This section describes a search for the pressure that brings the maximum zone-centre phonon frequency without LO shift of ZnSe (zinc blende) to 347 cm⁻¹, within 1 cm⁻¹. All runs use Stillinger-Weber in LAMMPS 22 Jul 2025. Runs can be carried out at 0, 0.5, 1 and 2 GPa only.

An initial calculation at 0 GPa yields 338 cm⁻¹. With the first run placed at the limit of the range and its value below the target, the choice of direction is fixed. The workflow proceeds to 1 GPa, for which the result is 343 cm⁻¹. The straight line through the two latest results crosses the target at about 1.80 GPa. Accordingly, the next run is made at 2 GPa, the closest available setting. It gives 347 cm⁻¹. The deviation from 347 cm⁻¹ is within the tolerance. The search is therefore complete after three runs.